Calculations with RPBE in SIESTA are used to find the pressure at which Al5NiCuPt2 (P3m1) has a lattice parameter a of 4.141 Å, to within 0.003 Å. At settings other than 0, 1.5, 3 and 4.5 GPa, no runs could be done.

Starting at 0 GPa gives a value of 4.150 Å.
Up to this point the value was too high. It is known that pressure usually shortens the lattice parameters, so the search moved to 1.5 GPa and obtained 4.141 Å.
This meets the target within the tolerance, which ended the search.